Goal: find the pressure at which Ti2NbW3N6 (P3m1) has a density of 11.747 g/cm³, give or take 0.020 g/cm³. Method: PBEsol in VASP. Calculations were possible at 0, 2.5, 5, 7.5 and 10 GPa, and at no other settings.

Starting point 0 GPa, result 11.519 g/cm³.

The value so far is too low. Since pressure raises the density, the next run goes to 2.5 GPa, which gives 11.599 g/cm³.

The last two runs, joined by a straight line, hit the target at roughly 7.1 GPa. 7.5 GPa is the nearest setting I can use, and it gives 11.755 g/cm³.

That meets the target of 11.747 g/cm³: 7.5 GPa gives 11.755 g/cm³, after three runs in total.